This record follows a search for the shear strain between [010] and [001] that brings the minimum optical phonon frequency of WMo3Se3S5 (Pm) to 25.6 cm⁻¹, within 0.5 cm⁻¹. All runs used PBE+D3(BJ) in the unnamed code. Keep in mind that runs exist for 0, +2.25, +4.5 and +6.75 % only.

We start at +6.75 %, which gives 20.4 cm⁻¹.

The first run was made at an extreme setting, and the result was below the target. Only one side of the range is left to try. With +4.5 % the value is 25.9 cm⁻¹.

Since this is within the tolerance, the search is complete.

Between the runs, the value should pass exactly 25.6 cm⁻¹ at about +4.62 %, judging by interpolation.